### How to tune the band gap of Se (P3_221) through the strain along [0001] under uniaxial stress

Our goal is a band gap of 0.532 eV for Se (P3_221), within 0.020 eV, and the setting we can change is the strain along [0001] under uniaxial stress. We find it by running PBEsol+D3(BJ) calculations in PySCF. These calculations did not relax the structures themselves. The structures had already been relaxed with PBE+D3(BJ). We cannot choose any setting we like here. The only ones we can run are -2, -1, 0 and +1 %.

Our first calculation is at +1 %, and the result is 0.230 eV. With -1 %, the next run gives 0.448 eV. We chose this setting because the first run, made at one end of the range, gave a value that was too low, which leaves only the settings on one side. A linear estimate from the last two runs puts the target at about -1.8 %. The nearest setting we can use is -2 %, which gives 0.545 eV. That result lies within the tolerance, and we can stop here. The search took three runs.

It helps to see all the runs side by side, so they are summarized below in the order in which they were done.

```
strain (%)  band gap (eV)
1                   0.230
-1                  0.448
-2                  0.545
```